**Finding the biaxial strain in the (001) plane that gives Ge2CO2 (I-4m2) a chosen band gap**

At which biaxial strain in the (001) plane does the band gap of Ge2CO2 (I-4m2) reach 1.57 eV, within 0.01 eV? This section answers the question with PBE+D3 calculations in Quantum ESPRESSO 7.5. Calculations are available at -3, -2, -1 and 0 % and at no other settings.

The first run, at 0 %, gives 1.45 eV. The first run was made at an extreme setting, and the result was below the target. This leaves settings on one side only. We therefore try −2 % next and obtain 1.57 eV. This is within the tolerance, so the search ends after two runs.